### Searching crystals of space group P4/mmm that contain iridium for a wanted density

This search goes through 17 crystals of space group P4/mmm that contain iridium to find a density of 11.451 g/cm³, within 0.500 g/cm³. We calculate the density with LDA in VASP 6.6.1 for one crystal at a time.

For every candidate, we already know the mean atomic mass, listed here:

| candidate | mean atomic mass (u) |
|---|---|
| Fe2Ni2Ir5Si | 121.83 |
| AlCuIr2 | 118.74 |
| MnIr | 123.58 |
| IrW | 188.03 |
| RhIr | 147.56 |
| Al4Ni2AgIr | 65.68 |
| TiAgIr2 | 135.04 |
| NiIr3 | 158.84 |
| Al2Ir | 82.06 |
| Al3RhIr2 | 94.72 |
| TiCo2Ir | 89.49 |
| TaCo2Ir | 122.76 |
| TiTaIr2 | 153.31 |
| Ga2IrRu | 108.18 |
| IrRu | 146.64 |
| NiIrSi4 | 60.54 |
| Al2RhIr | 87.27 |

To choose among the candidates, the search uses what earlier results show for crystals of space group P4/mmm that contain iridium, namely that a higher mean atomic mass mostly comes with a higher density. For NiIr3, the first candidate, the calculated density is 20.219 g/cm³. Too high, so we pick a crystal with a lower mean atomic mass, namely Al2RhIr at 87.27 u. It yields 11.114 g/cm³. That matches the target of 11.451 g/cm³, and the search stops after two runs.